The aim is to find the biaxial strain in the (11-20) plane at which LaCu2 (P6/mmm) has a density of 7.51 g/cm³, to within 0.01 g/cm³. Calculations were performed with PBEsol using VASP. Calculations are available only at the following settings: -1.5, -1, -0.5 and 0 %.

At 0 %, the initial calculation yields 7.45 g/cm³. As stretching a crystal usually lowers its density, and the value obtained so far was too low, the search continued with -0.5 %. The result was 7.48 g/cm³. On a straight line through the last two results, the target lies at approximately -1.00 %. At -1 %, the closest available setting, the value is 7.52 g/cm³. This is within the tolerance, and the search ends here.